The question for ZrTiPTe2 (single layer) is at which strain along the line at right angles to a shortest lattice vector under uniaxial stress its film height reaches 6.449 Å, within 0.004 Å. We answer it with PBE calculations in VASP 6.6.1. Runs exist for 0, +1.2, +2.4 and +4.8 % and for no other settings, so the question has to be answered on this grid.

We start at 0 % and obtain 6.494 Å. Since the first run, made at the end of the range, gave a value that was too high, every setting that could lower it lies on the same side. We take +1.2 % next and find 6.471 Å.

Drawing a straight line through the last two results, we expect the target near +2.3 %. We run the closest available setting, +2.4 %, and obtain 6.448 Å. This agrees with the target within the tolerance, which concludes the search.